The task is to find, among 11 films with (010) faces that contain oxygen, one with an electron affinity of 2.576 eV ± 0.100 eV. The candidates are calculated one after another with HSE06@PBE in GPAW. All calculations used structures previously relaxed with PBEsol. For each candidate, the table lists the band gap obtained in earlier calculations.

| candidate | crystal structure | film | band gap (eV) |
|---|---|---|---|
| LiLa2TaO6(010) | P2_1/c | 8.6 Å | 5.0 |
| Mg2SnO4(010) | Pbam | 14.7 Å | 4.7 |
| Mg3Zn2O5(010) | Immm | 6.4 Å | 4.1 |
| HfSiO4(010) | Cmmm | 16.3 Å | 3.3 |
| Li2HfO3(010) | C2/c | 8.9 Å | 4.8 |
| SiO2(010) | Cc | 13.1 Å | 3.6 |
| LaNbO4(010) | C2/c | 11.4 Å | 5.7 |
| GeTe2O6(010) | P2_1/c | 6.9 Å | 3.7 |
| Y2HfSiO7(010) | Cm | 4.6 Å | 4.7 |
| PbCO3(010) | Pnma | 7.7 Å | 5.1 |
| MgZn2CdO4(010) | Cm | 5.0 Å | 3.1 |

For films with (010) faces that contain oxygen, earlier results suggest that a larger band gap usually comes with a smaller electron affinity, so the choice follows that trend.

The first candidate is Y2HfSiO7(010). Its electron affinity comes out as 1.344 eV.

The value is too low. Moving to a smaller band gap, we calculate GeTe2O6(010), whose band gap is 3.7 eV, and obtain 3.681 eV.

Linear estimate from the last two results: the target should lie at a band gap near 4.2 eV. The closest remaining candidate is Mg3Zn2O5(010), with 4.1 eV. Its result is 2.386 eV.

Taken together, the results so far and the rule that guided the search place the wanted crystal at a band gap between 3.7 eV and 4.1 eV. None of the untried candidates falls in that range, so the search ends without a match. The closest result was that of Mg3Zn2O5(010), at 2.386 eV.